The aim here is to find the pressure that gives PbS (Cmcm) a band gap of 1.43 eV, within 0.01 eV. I ran the calculations with HSE06 in PySCF. All structures come from an earlier relaxation with r2SCAN+rVV10, and I used them as they were. Runs can be done at 0, 2, 4, 6 and 8 GPa and at no other setting.

My first run was at 0 GPa. It gave 1.56 eV.

My first run used a setting at one end of the available range, and its value was already too high. That left only the settings on one side, so I ran 4 GPa next, which gave 1.43 eV.

Since this lies within the tolerance, no further runs were needed. The search took two runs in total.